Finding a crystal with a given shear modulus among crystals of space group P31m that contain sulfur

I wanted to find which of 8 crystals of space group P31m that contain sulfur has a shear modulus of 37.6 GPa, within 0.9 GPa, calculating the shear modulus for one candidate at a time with PBEsol in VASP. From earlier calculations I already have the volume per atom for every candidate, as shown in the following table.

```
candidate	volume per atom (Å³)
Hg6TeS5	26.9
Cd6Te5S	32.5
Zn6Se5S	21.9
Cd6TeS5	26.2
Zn3SiGe2C3S3	14.6
Zn6TeS5	20.5
AlGa2Ag3S6	18.2
Zn3Be3TeSe3S2	19.4
```

I guide the choice by a trend seen in earlier results for crystals of space group P31m that contain sulfur: those with a larger volume per atom mostly have a lower shear modulus. I started with Zn3SiGe2C3S3 and obtained 77.8 GPa. To bring the value down, I picked Cd6TeS5, with a larger volume per atom (26.2 Å³), and got 16.4 GPa. A straight line through the last two results puts the target at a volume per atom of about 22.2 Å³. Of the remaining candidates, Zn6Se5S comes nearest (21.9 Å³), and it gave 28.7 GPa. By a linear estimate from the last two results, the target corresponds to a volume per atom near 18.8 Å³. The closest candidate left is Zn3Be3TeSe3S2, at 19.4 Å³. It gave 37.7 GPa. This crystal is the one I was looking for.